## Finding the share of Ge replaced by Sn at which GeTe (R3m) reaches a target lattice parameter a

At which share of Ge replaced by Sn does the lattice parameter a of GeTe (R3m) come to 4.4992 Å, within 0.0200 Å? This is determined with HSE06 in VASP. Computations were restricted to 0, 25, 50, 75 and 100 %.

We start at 50 %, which gives 4.3363 Å. This is too low, and one run does not show which way to go, so a second run is made at 25 %. It gives 4.2545 Å. From a straight line through the last two results, the target lies at about 100 %. We run at 100 %, the nearest setting available, and obtain 4.4877 Å. This lies within tolerance, so the search stops after three runs.

The runs described above are summarized in the following table, in order of execution.

| share replaced (%) | a (Å) |
|---|---|
| 50 | 4.3363 |
| 25 | 4.2545 |
| 100 | 4.4877 |